Search over biaxial strain in the (0001) plane for C (R-3m), target mean nearest-neighbour distance 1.4597 Å within 0.0030 Å, using vdW-DF2 in SIESTA. Only -1.2, 0, +1.2 and +2.4 % are available as settings.

Beginning at +1.2 %: 1.4658 Å. Value too high. Because stretching a crystal usually moves its atoms apart, the search moves to -1.2 %. Result: 1.4310 Å. Between -1.2 % and +1.2 % the target is crossed. Next 0 %, giving 1.4484 Å. No match. The target of 1.4597 Å sits between the results for the adjacent settings 0 % and +1.2 %, both outside tolerance. +1.2 % is closest with 1.4658 Å. A straight line between the two results meets the target at roughly +0.8 %.